## Search over biaxial strain in the (10-10) plane for a target in-plane stress in Mo2C (CdI2 type)

This section determines the biaxial strain in the (10-10) plane at which Mo2C (CdI2 type) has an in-plane stress of -3.786 GPa, within 0.700 GPa, using PET-OMAD-S in UPET 0.3.1. Calculations can only be run at -1.5, -0.75, +0.75 and +1.5 %.

The search begins at +0.75 %, which gives 3.358 GPa.

Because more stretching needs more tensile stress, a value that is too high calls for a move toward -1.5 %. The run there gives -7.630 GPa.

According to a straight line through the last two runs, about -0.71 % should meet the target. The run at -0.75 %, the closest setting, gives -3.563 GPa.

This lies within the tolerance, and the search ends here.